Our aim is to find the shear strain between [110] and [001] at which Rh (fcc) has a mean nearest-neighbour distance of 2.631 Å, within 0.004 Å. To this end we carry out a series of vdW-DF-C09 calculations in SIESTA. The only settings at which we can run the calculation are 0, +2.25, +4.5 and +6.75 %.

Starting at +4.5 %, we obtain 2.640 Å. This is too high, and a single run does not tell us which way to move, so we make a second run at +2.25 %. It gives 2.662 Å. The last step went the wrong way, so we turn to the other side, to +6.75 %. It gives 2.619 Å. Between the neighbouring settings +4.5 % and +6.75 % the result passes through the target of 2.631 Å, but neither of them lands within the tolerance. The best we can offer is +4.5 %, at 2.640 Å. A straight line through the two results suggests that the target corresponds to roughly +5.5 %.